**Searching crystals with the Heusler structure for a target minimum optical phonon frequency**

Among 13 crystals with the Heusler structure, one with a minimum optical phonon frequency of 160.37 cm⁻¹, within 4.00 cm⁻¹, was searched for by calculating candidates one by one with PET-OMat-S in UPET 0.3.1. Values of the bulk modulus from earlier calculations are available for all candidates and are collected in the table below.

```
candidate  bulk modulus (GPa)
LuMnRh2                 134.0
In2CoCu                 101.3
TiMnCo2                 148.4
MnNi2Sn                 141.2
Mn2FeSn                 139.7
Al2AuPd                 139.8
TiCr2Mo                 200.8
TiAl2Ag                  98.0
Cr2GaCo                 158.4
Ti2VPt                  154.7
Al2NiAg                 127.7
TiGa2Ag                  87.7
TiCo2Sn                 156.3
```

Guided by earlier results for crystals with the Heusler structure, candidates were chosen on the basis that a higher bulk modulus mostly goes with a higher minimum optical phonon frequency among them.

1. The first candidate, LuMnRh2, gives a minimum optical phonon frequency of 143.04 cm⁻¹.
2. Being too low, the value calls for a higher bulk modulus. For MnNi2Sn, with 141.2 GPa, the result is 135.02 cm⁻¹.
3. Contrary to expectation, MnNi2Sn brought the result further away. Other factors besides the bulk modulus play a role, and the search goes on. Next, Cr2GaCo was chosen for its higher bulk modulus of 158.4 GPa, since the previous value was too low. It yields 160.11 cm⁻¹.

This crystal is therefore the one sought, and the search ended after three runs.